It is asked at which biaxial strain in the (001) plane the mean nearest-neighbour distance of TaNb2VN4 (Pmm2) reaches 2.167 Å, within 0.001 Å. The question is answered by calculations with PBEsol in VASP. The settings open to calculation are restricted to 0, +1, +2 and +3 %.

At 0 %, the first run yields 2.157 Å.
The value obtained so far is too low. Since stretching a crystal usually moves its atoms apart, the next run is made at +2 %, which gives 2.171 Å.
A linear estimate from the last two runs places the target at about +1.4 %. The run is therefore made at +1 %, the nearest available setting, and yields 2.167 Å.
With this result the target of 2.167 Å is reached within the tolerance, and the search is ended.